# The pressure at which Ni2Cu3Pd4Sn3 (P3m1) reaches a chosen mean nearest-neighbour distance

The question was at which pressure the mean nearest-neighbour distance of Ni2Cu3Pd4Sn3 (P3m1) comes to 2.5752 Å, within 0.0010 Å. I answered it by calculations with r2SCAN in VASP. Please keep in mind that the runs are restricted to 0, 2, 4 and 6 GPa.

A first run at 0 GPa gave a value of 2.5836 Å.

It is known that pressure usually brings the atoms closer together. As the value was too high, the next run used 2 GPa, and the result was 2.5747 Å. As this is within the tolerance, no further runs were needed. The search took two runs in total.